Among 11 point defects in crystals that contain selenium, I wanted to find one with a change in volume per atom of -3.7 %, allowing 0.2 %. Rather than calculating all of them, I computed the change in volume per atom with PBE+D3(BJ) in GPAW for one candidate after another.

The table below gives the distance to the site's neighbours for each candidate, as obtained in earlier calculations.

| candidate | crystal structure | defect | mean distance to neighbours (Å) |
|---|---|---|---|
| WMoSe4 | P-3m1 | 16.7% Sb | 2.72 |
| In2SeS | P-6m2 | 25% Si, +0.8% biaxial strain in the (0001) plane | 2.49 |
| Mo4Se3S5 | P3m1 | As-doped, cell of 36 atoms | 2.53 |
| TaSeS | P3m1 | 25% As | 2.78 |
| ZrHf2Se6 | P-3m1 | 16.7% P | 2.60 |
| TaMoSe2S2 | P-6m2 | Te-doped, cell of 24 atoms | 2.70 |
| TaWSe3S | P3m1 | Cl-doped, cell of 24 atoms | 2.56 |
| Hf4TeSe6S | Pm | Cl-doped, cell of 24 atoms | 2.67 |
| Hf3TiSe8 | P2/m | As-doped, cell of 24 atoms | 2.65 |
| Sb2SeSI2 | Pmc2_1 | Bi-doped, cell of 24 atoms | 3.01 |
| Ta2Se | P4/nmm | Te-doped, cell of 24 atoms | 2.87 |

Earlier results for point defects in crystals that contain selenium show that those with a larger distance to the site's neighbours mostly have a larger change in volume per atom. I use this to guide the choice of the next candidate. I began with Cl-doped Hf4TeSe6S, for which the change in volume per atom comes out as -0.8 %. As the value is too high, I went on to In2SeS with 25% Si, whose distance to the site's neighbours of 2.49 Å is smaller. The calculation gives -3.7 %. The search is over: this is the crystal that meets the target of -3.7 %.